To find which of 9 crystals that contain aluminium reaches an effective hole mass of 1.103 mₑ (within 0.040 mₑ), I ran PBEsol in Quantum ESPRESSO 7.5 on one candidate after another. The crystal structures come from a prior PBE relaxation. For each candidate, the minimum direct gap is known from earlier calculations and is shown below.

| candidate | minimum direct gap (eV) |
|---|---|
| BaHfAl2O6 (Imm2) | 3.89 |
| Al3As2P (P3m1) | 1.91 |
| Al4SbAs3 (Amm2) | 0.66 |
| MgHfAl2O6 (R32) | 3.77 |
| Al5As3P2 (R3m) | 1.94 |
| Al3GaIn2N6 (P3m1) | 1.00 |
| BaZrAl2O6 (Imm2) | 3.26 |
| AlGa2As3 (Imm2) | 0.60 |
| Al3GaIn2N6 (P31m) | 1.35 |

In earlier results for crystals that contain aluminium, the ones with a larger minimum direct gap mostly had a larger effective hole mass, which is what I used here. The first candidate is MgHfAl2O6, and its effective hole mass comes out as 0.793 mₑ. To bring the value up, BaHfAl2O6 is chosen for its larger minimum direct gap (3.89 eV). Result: 1.103 mₑ. So this crystal is the answer, after two runs.